Screening films that contain titanium for a target work function

Among 12 films that contain titanium, we search for one with a work function of 3.43 eV, within 0.07 eV. Candidates are calculated one at a time with r2SCAN in VASP. From earlier calculations, the candidates have the following mean nearest-neighbour distances.

| candidate | crystal structure | film | mean nearest-neighbour distance (Å) |
|---|---|---|---|
| Hf3Ti2C5(010) | Immm | 6.8 Å | 2.206 |
| TiIrSi2(001) | P2_1/m | 18.1 Å | 2.421 |
| ScTi2N3(010) | Immm | 8.6 Å | 2.079 |
| TiVCN(110) | P4/mmm | 6.2 Å | 2.031 |
| ZrHf3Ti2N6(100) | C2/m | 9.4 Å | 2.135 |
| TiNbSi2Ge2(100) | C2 | 4.3 Å | 2.515 |
| Ti2NiIrSi2(100) | Pmn2_1 | 7.4 Å | 2.370 |
| Ti2Mo2CN(010) | Imm2 | 4.2 Å | 2.046 |
| ZrTi2N3(001) | Immm | 4.6 Å | 2.124 |
| TiVB4(10-11) | – | 8 Å, Ti at the surface | 1.879 |
| TiSi2(001) | Cmcm | 8.9 Å | 2.462 |
| TiNbGe4(110) | F222 | 8.6 Å | 2.589 |

The choice is guided by earlier results for films that contain titanium: where the mean nearest-neighbour distance is larger, the work function is mostly larger as well.

The work function of ScTi2N3(010), the first candidate, comes out as 2.44 eV.

This is too low, so a crystal with a larger mean nearest-neighbour distance is next: TiIrSi2(001), at 2.421 Å. It gives 4.99 eV.

A linear estimate from the last two results gives a mean nearest-neighbour distance of about 2.212 Å. The closest remaining candidate, Hf3Ti2C5(010) at 2.206 Å, yields 4.02 eV.

This is too high, so a crystal with a smaller mean nearest-neighbour distance is next: ZrTi2N3(001), at 2.124 Å. It gives 3.41 eV.

The result meets the target of 3.43 eV within tolerance, and the search ends with this crystal after four runs.